Selecting a crystal by band gap from among crystals that contain indium

Among 15 crystals that contain indium, we look for one whose band gap lies within 0.1 eV of 0.4 eV. The calculations use VASP at the r2SCAN+D3(BJ) level, one candidate at a time. The crystal structures were relaxed beforehand with PBEsol. The candidates, with their known values of mean atomic mass, are as follows.

| candidate | mean atomic mass (u) |
|---|---|
| Al4Ga3In3Sb10 (Pm) | 94.0 |
| Al2GaInSe6 (R3) | 71.2 |
| In2PN (R-3m) | 68.7 |
| Al2GaInSe5S (Pm) | 66.5 |
| In3AsP2 (P3m1) | 80.2 |
| AlInAsP (P3m1) | 61.9 |
| In2Ag (I4/mmm) | 112.5 |
| InAu3S2 (Pmma) | 128.3 |
| InAlN2 (P4/mmm) | 42.5 |
| AlInO2 (R-3m) | 43.4 |
| In2SbP (R3m) | 95.6 |
| NaInSe2 (R-3m) | 73.9 |
| AlGaInN3 (Imm2) | 42.3 |
| In2CdSiO6 (P-6m2) | 46.6 |
| In5SbAs4 (I-4m2) | 99.6 |

The search draws on a trend seen in earlier results for crystals that contain indium, where a higher mean atomic mass mostly comes with a smaller band gap.

The search starts with In2SbP. Its band gap comes out at 0.0 eV. Too low. The next choice is In3AsP2, whose mean atomic mass of 80.2 u is lower, and it yields 0.7 eV. Drawing a straight line through the two most recent results points to a mean atomic mass near 86.8 u. We therefore try Al4Ga3In3Sb10 (94.0 u) and obtain 0.6 eV. After three runs, the workflow stops without finding a suitable crystal. The rule that guided the search, taken together with the values obtained, places the required mean atomic mass between 94.0 u and 95.6 u. No untried candidate lies within that interval. The nearest value came from Al4Ga3In3Sb10, with 0.6 eV.